The task is to determine the biaxial strain in the (0001) plane at which the strain normal to the plane of Zr5CuPb3 (P6_3/mcm) reaches −0.53 %, within 0.05 %. This is addressed by calculations with PBE in the unnamed code. Calculations are available only at the following settings: -1, -0.5, +0.5 and +1 %.

At −1 %, the initial run gives 0.55 %. The value so far is too high. Since a crystal that is stretched in a plane usually gets thinner across it, the next run uses +0.5 %, which gives −0.27 %. A linear estimate from the last two runs places the target near +0.98 %. The run is therefore made at +1 %, the closest available setting, and gives −0.53 %. The result agrees with the target of −0.53 % within the tolerance, so no further runs are needed.